The aim is to find the pressure at which ZnSnO2 (Pm) has a mean nearest-neighbour distance of 2.0708 Å, to within 0.0009 Å. Calculations use PBE+D3(BJ) in VASP 6.6.1. Calculations can be done at 0, 2, 4 and 6 GPa only.

A first calculation at 0 GPa yields 2.0766 Å. The value so far is too high. Since pressure usually brings the atoms closer together, the next setting is 4 GPa. It gives 2.0646 Å. From a straight line through the last two points, the target lies at about 1.9 GPa. The run at 2 GPa gives 2.0707 Å. The target is met within the tolerance, and the search is complete.